## InCuTe2 (I-42d): volume per atom against strain along [001] under uniaxial stress

Target: a volume per atom of 29.547 Å³ for InCuTe2 (I-42d), within 0.008 Å³. The strain along [001] under uniaxial stress is varied in PBEsol runs with VASP. Calculations can be done at -2.25, -1.5, -0.75 and 0 % and at no other settings.

The search starts at 0 %, which gives 29.604 Å³.

The value so far is too high. Since stretching a crystal usually gives it more volume, the next run uses -0.75 %, which gives 29.549 Å³.

With 29.549 Å³ at -0.75 %, the target is reached after two runs.